At what biaxial strain in the (0001) plane does the density of SrCeO3 (P3m1) reach 5.905 g/cm³, within 0.010 g/cm³? We answer this with PBE+U calculations in the unnamed plane-wave code. Runs are limited to -4.5, -3, -1.5 and 0 %, and no intermediate settings are available.

Starting at 0 %, we obtain 5.824 g/cm³. So far the value is too low. It is known that stretching a crystal usually lowers its density. The search therefore moves to -3 %, which gives 6.003 g/cm³. From the last two runs, a linear estimate puts the target at roughly -1.4 %. The run at -1.5 %, the nearest available setting, gives 5.911 g/cm³. The result is within the tolerance of the target value, so no further runs are needed.